We look among 9 crystals that contain nitrogen for one with a band gap of 0.678 eV, to within 0.060 eV. Each candidate is calculated separately with PBEsol in GPAW. For each candidate we already have the mean nearest-neighbour distance from previous calculations, as listed here:

| candidate | structure | mean nearest-neighbour distance (Å) |
|---|---|---|
| Si3Ge2CN8 | Pm | 1.67 |
| Sc2ZrHf5N2 | Amm2 | 2.36 |
| AlIn3N4 | P3m1 | 2.05 |
| Si2PbN4 | Cc | 1.78 |
| NaCN | Pmmn | 1.61 |
| La2AsN | R-3m | 2.77 |
| AlWN2 | P3m1 | 1.90 |
| Ta2CrN3 | P-6 | 2.04 |
| TaMoN2 | P3m1 | 1.96 |

Among crystals that contain nitrogen, a larger mean nearest-neighbour distance has mostly gone with a smaller band gap in earlier results, and this guides which candidate to try next.

1. The calculation for TaMoN2, our first candidate, returns 0.000 eV.
2. The result falls short, so we pick AlWN2, with a smaller mean nearest-neighbour distance of 1.90 Å. Its result is 0.000 eV.
3. Since the value is too low, the next choice is Si2PbN4, whose mean nearest-neighbour distance of 1.78 Å is smaller. It yields 0.930 eV.

Based on the results so far and the rule used to guide the search, the crystal we want should have a mean nearest-neighbour distance between 1.78 Å and 1.90 Å. None of the remaining untried candidates falls in that range. The closest result was that of Si2PbN4, at 0.930 eV.